We now ask which of 12 crystals of two elements has a minimum direct gap of 8.8 eV, within 0.2 eV. The minimum direct gap is calculated with G0W0@PBE in ABINIT, one candidate at a time. The crystal structures were not relaxed with the same method. That step had already been done with r2SCAN+D3(BJ).

The following table shows the mean atomic mass for all candidates, taken as known.

```
candidate          mean atomic mass (u)
HfS2 (CdI2 type)                  80.87
H2S (P4_2nm)                      11.36
InSe (C2/m)                       96.90
HgTe (P3_221)                    164.09
ZrSe2 (CdI2 type)                 83.06
SnSe2 (P6_3mc)                    92.22
BeCl2 (CdI2 type)                 26.64
HgS (P3_221)                     116.33
SiH (P-3m1)                       14.55
HBr (I4mm)                        40.46
HBr (Cmc2_1)                      40.46
HgBr2 (Cmc2_1)                   120.13
```

In earlier results for crystals of two elements, crystals whose mean atomic mass is higher mostly have a minimum direct gap that is smaller. This gives us a reasonable order in which to try the candidates. We begin with HgBr2, which gives 3.7 eV. This is too low, so we turn to a crystal with a lower mean atomic mass: BeCl2, whose mean atomic mass is 26.64 u. It gives 8.7 eV. The result lies within the tolerance, which makes this the crystal sought. No further candidates need to be checked.